# Searching crystals that contain tantalum for the desired shear modulus

The aim here is to find which of 12 crystals that contain tantalum has a shear modulus of 164.7 GPa within 4.0 GPa, calculating the shear modulus with PBEsol in GPAW for one candidate at a time.

The following table gathers the volume per atom of the candidates, taken from earlier calculations.

| candidate | structure | volume per atom (Å³) |
|---|---|---|
| TaMo2 | P-3m1 | 15.99 |
| TaCoRhRu | Pmmm | 13.49 |
| TaAs | NiAs type | 16.99 |
| TaRuN | P4/nmm | 11.80 |
| LuTaO4 | I-4m2 | 14.19 |
| ZrTaGe2 | R-3m | 18.62 |
| TaMoC2 | P4/mmm | 10.58 |
| Ta2C | CdI2 type | 13.64 |
| TaWSi2Ge2 | P4/mmm | 14.62 |
| TaMo | CsCl type | 16.34 |
| TaAgO3 | cubic perovskite | 12.40 |
| Ba2TaAlO6 | Fm-3m | 12.63 |

For crystals that contain tantalum, previous results indicate that the shear modulus is mostly lower when the volume per atom is larger, and the search made use of this.

1. The first candidate is TaCoRhRu, whose shear modulus comes out as 149.2 GPa.
2. Being too low, the result leads to Ba2TaAlO6, a candidate with a smaller volume per atom of 12.63 Å³. Its calculation gives 105.5 GPa.
3. That Ba2TaAlO6 moves the result away from the target shows that the volume per atom is not the only factor at work, and the search carries on. Since the result lies below the target, the next candidate has a smaller volume per atom. It is TaMoC2, at 10.58 Å³, and it gives 213.2 GPa.
4. A straight line through the last two results puts the target at a volume per atom of about 11.50 Å³. Of the candidates left, TaRuN comes nearest, at 11.80 Å³, and it gives 165.3 GPa.

This crystal meets the target within the tolerance and ends the search.